**Which of the films with (11-20) faces that contain oxygen has the electron affinity we want**

Goal: find, among 13 films with (11-20) faces that contain oxygen, a crystal with an electron affinity of 1.9 eV, within 0.1 eV. We run PBEsol in SIESTA on one candidate at a time. The atomic positions and cells were relaxed with PBE first.

Let's start from what we have: the band gap of every candidate, known from earlier calculations.

```
candidate	crystal structure	film	band gap (eV)
HgAs2O6(11-20)	P-31m	9.9 Å	1.81
MgScGaO4(11-20)	R3m	6.7 Å	3.13
ScAlO3(11-20)	R3c	10.2 Å	3.81
AlInCdO4(11-20)	R3m	6.7 Å	1.21
MgSiO3(11-20)	R3c	4.9 Å	3.22
MgTiO3(11-20)	R-3	10.2 Å	2.84
MgZrO3(11-20)	R3c	5.3 Å	4.26
YAlO3(11-20)	R-3c	8.0 Å	3.88
MgZnO2(11-20)	R-3m	6.1 Å	0.91
ScZnInO4(11-20)	R3m	6.9 Å	1.77
Li2TaNbO6(11-20)	R-3	7.8 Å	2.59
BaMnO3(11-20)	P6_3/mmc	5.8 Å	0.29
ZnAlInO4(11-20)	R3m	8.2 Å	1.65
```

Earlier results for films with (11-20) faces that contain oxygen show that those with a larger band gap mostly have a smaller electron affinity. We can use that to guide the choice.

Our first calculation is for Li2TaNbO6(11-20), and it gives 4.2 eV. Since the result is above the target, we pick MgZrO3(11-20) with its larger band gap of 4.26 eV. That gives 1.9 eV. This one meets the target of 1.9 eV within the tolerance, which makes it the crystal we were after.